# Searching films that contain selenium for a set electron affinity

We searched 15 films that contain selenium for an electron affinity of 4.935 eV within 0.070 eV, running r2SCAN in the unnamed plane-wave code on one candidate at a time.

From earlier calculations, the candidates had the following values of band gap:

```
candidate	crystal structure	film	band gap (eV)
HfCu2Se3(110)	C2/m	3.7 Å	1.3
Zn4TeSe2S(100)	I-42m	11.4 Å	1.1
SnSeS(110)	Imma	5.4 Å	1.3
GaInAg2Se4(100)	I-4	9.0 Å	0.9
MgCdSeS(11-20)	P3m1	12.5 Å	2.6
ZnCd2Se2S(100)	I-4m2	6.3 Å	2.0
Sc2GeTe3Se(010)	Imm2	11.6 Å	0.6
Mg2CdSeS2(100)	Cmc2_1	12.3 Å	3.1
ZnHgSe2(100)	Pna2_1	10.7 Å	1.2
ZnHg2SeS2(11-20)	P3m1	8.3 Å	1.3
Zn2CdHg3Se3S3(10-10)	P31m	6.2 Å	2.1
CdHg2Te2Se(11-20)	P3m1	4.6 Å	1.8
ZnCdSeS(11-20)	R3m	8.0 Å	2.1
ThSeO(100)	P4/nmm	8.0 Å	2.2
Zn4BeTe2Se3(100)	Imm2	4.0 Å	2.5
```

In earlier results for films that contain selenium, the electron affinity was mostly smaller when the band gap was larger. The candidates were chosen with this in mind.

1. The electron affinity of SnSeS(110), the first candidate, was 4.673 eV.
2. Too low: the next choice was GaInAg2Se4(100), whose band gap was smaller at 0.9 eV. The result was 4.933 eV.

It met the target of 4.935 eV, so no further crystals were examined.